Which of 14 single layers that contain sulfur has a minimum direct gap of 1.363 eV, within 0.030 eV? We calculate the minimum direct gap one candidate at a time with rVV10 in the unnamed code.

For each candidate, the mean nearest-neighbour distance from earlier calculations is as follows.

| candidate | mean nearest-neighbour distance (Å) |
|---|---|
| SnBiSbS4 | 2.814 |
| InSbS | 2.665 |
| MoS2 | 2.435 |
| GeSnBi4S8 | 2.776 |
| In2SeS | 2.631 |
| Mo2Te3S | 2.599 |
| InGe2SbS5 | 2.692 |
| MoTeS | 2.534 |
| ZrSeS | 2.624 |
| SbS2 | 2.327 |
| GeSnSeS | 2.575 |
| In2SiS3 | 2.397 |
| GeSnS2 | 2.512 |
| Ge3SnSe2S2 | 2.533 |

The choice is guided by earlier results for single layers that contain sulfur: where the mean nearest-neighbour distance is larger, the minimum direct gap is mostly smaller.

First up is In2SiS3: 2.263 eV. Above target, so we choose a larger mean nearest-neighbour distance. InGe2SbS5 (2.692 Å) gives 0.981 eV. A linear estimate based on the last two results gives a mean nearest-neighbour distance of about 2.604 Å. Of the remaining crystals, Mo2Te3S is closest at 2.599 Å, and its result is 1.082 eV. Since the result falls short, the next pick has a smaller mean nearest-neighbour distance: GeSnS2 at 2.512 Å, yielding 1.725 eV. A straight line through the last two results puts the target at a mean nearest-neighbour distance of about 2.561 Å. Of the candidates left, GeSnSeS comes nearest with 2.575 Å, and it gives 1.375 eV. That matches the target of 1.363 eV, and the search among crystals stops here.